### Selecting from crystals of space group Pm-3m by their volumes per atom

The search concerns 8 crystals of space group Pm-3m, and the goal is a volume per atom of 21.035 Å³, within 0.400 Å³. With LDA in VASP, the candidates are calculated one at a time.

As a guide, the known mean atomic mass of each candidate is collected in the table that follows.

\begin{tabular}{lr}
\hline
candidate & mean atomic mass (u) \\
\hline
ZrV3N4 & 37.5 \\
YAl3N4 & 28.2 \\
Y3CdN & 78.6 \\
Ga3InN4 & 47.5 \\
Mg3TeC & 42.5 \\
TaNb3C4 & 63.5 \\
Na3ClO & 24.1 \\
Y3CuN & 68.9 \\
\hline
\end{tabular}

In the search that follows, one guide is the trend seen earlier for crystals of space group Pm-3m: where the mean atomic mass is higher, the volume per atom is mostly larger as well.

For Ga3InN4, the first candidate, the calculation gives 10.104 Å³. Below the target as it is, this result calls for a crystal with a higher mean atomic mass. The choice falls on Y3CdN, with 78.6 u, which gives 21.050 Å³. Since this falls within the tolerance, the search is complete and this crystal is the answer.